It was to be found which of 10 crystals that contain lanthanum reaches a band gap of 2.679 eV, within 0.100 eV. For this, the candidates were calculated one at a time with PBE, using VASP. From earlier calculations, the following values of mean nearest-neighbour distance are available for the candidates:

```
candidate           mean nearest-neighbour distance (Å)
KLaTaInO6 (P4mm)                                 2.1651
LaBeSbO (P4/nmm)                                 2.4651
LaPd2Sb2 (P4/nmm)                                2.8159
La2Ru2I (P6_3/mmc)                               2.9733
LaZnGa (P-6m2)                                   2.8464
LaMgScO4 (I4mm)                                  1.9864
LaAuO2 (P6_3/mmc)                                2.1264
CsLaTi2O6 (P4/mmm)                               2.1524
LaTaO4 (C2/c)                                    1.9974
LaNi5 (P6/mmm)                                   2.5310
```

Earlier results for crystals that contain lanthanum show that those with a larger mean nearest-neighbour distance mostly have a smaller band gap, and this was used to guide the choice of candidates. The first candidate taken was CsLaTi2O6, and its band gap came out as 1.596 eV. Too low a result was obtained, and the next candidate, LaMgScO4, was picked for its smaller mean nearest-neighbour distance of 1.9864 Å. Its result is 2.777 eV. This crystal is therefore the one that was looked for, and the search was ended there.